I want to find the pressure at which Rb2O (antifluorite) has a minimum direct gap of 4.570 eV, to within 0.007 eV. The runs use TASK in GPAW. All structures had first been relaxed using HSE06. Runs are possible only at the following settings: 0, 0.5, 1, 1.5 and 2 GPa.

First run: at 0 GPa, the value is 4.451 eV.

The starting point was the extreme setting, and the value it produced was too low. Because no setting lies further out, the remaining candidates are all on one side. Running 0.5 GPa gives 4.549 eV.

Closer, but not there yet. I continue to 1 GPa and get 4.585 eV.

The target of 4.570 eV sits between the results for 0.5 GPa and 1 GPa, two neighbouring settings, and neither result is close enough. So the search stops here without a match. The closest run is 1 GPa, which gives 4.585 eV. A straight line between the two results would cross the target at about 0.79 GPa.